Which of these 10 crystals that contain zinc has a Young's modulus of 110.57 GPa, within 6.00 GPa? I calculated the Young's modulus one candidate at a time with r2SCAN+D3(BJ) in the unnamed code. The table lists the volume per atom of each candidate, known from previous calculations.

| candidate | volume per atom (Å³) |
|---|---|
| Zn3Hg3Te2Se3S (P31m) | 26.8 |
| ScZnGaO4 (Imma) | 11.0 |
| ZnHgTeSe (R3m) | 28.5 |
| Zn3CdTe4 (P-43m) | 29.6 |
| ZnCdCl4 (C2/m) | 22.9 |
| Zn2Cd4TeS5 (P3m1) | 24.5 |
| Zn3Hg3TeSe3S2 (P31m) | 25.2 |
| Zn2Hg2TeSe2S (R3m) | 26.2 |
| BaSrZn2S2O2 (Amm2) | 18.2 |
| Sc3Zn2GaO8 (R-3m) | 11.4 |

For crystals that contain zinc, previous results show the Young's modulus is mostly lower where the volume per atom is larger. We use this to pick the next candidate.

1. The first run is for ZnCdCl4: 31.93 GPa.
2. The result is below the target, so the next candidate should have a smaller volume per atom. Sc3Zn2GaO8 has 11.4 Å³ and comes out at 203.78 GPa.
3. The last two results, joined by a straight line, point to a volume per atom of about 17.6 Å³. Among the candidates left, BaSrZn2S2O2 is nearest, with 18.2 Å³, and gives 107.11 GPa.

So this crystal is the one, and no further candidates need checking.